This part concerns TiPt8 (I4/mmm). Using r2SCAN calculations in VASP 6.6.1, I search for the share of Pt replaced by Au at which its formation energy is −0.3354 eV/atom, give or take 0.0080 eV/atom. I can only run calculations at the following settings: 0, 37.5, 50, 87.5 and 100 %.

At 87.5 % I get −0.1430 eV/atom.

The value is too high so far. With only one point the direction is unknown, so next I calculated at 37.5 % and got −0.3355 eV/atom. Since this is within the tolerance, no further runs were needed.